Calculations with SevenNet-0, done in SevenNet 0.13.0, are used to find the biaxial strain in the (001) plane at which the density of GeO2 (rutile) comes to 6.10 g/cm³, within a tolerance of 0.01 g/cm³. For reference, the available settings are -3, -2, -1 and 0 %, and no others.

Starting at 0 %, the calculation gives 5.94 g/cm³. The value so far is too low. Since stretching a crystal usually lowers its density, the next run moves to -1 %, which gives 6.02 g/cm³.

From the last two runs, a linear estimate gives roughly -2.0 %. The next run is at -2 %, the nearest available setting, with a result of 6.10 g/cm³. With this, the target of 6.10 g/cm³ is reached within the tolerance, and no further runs are needed.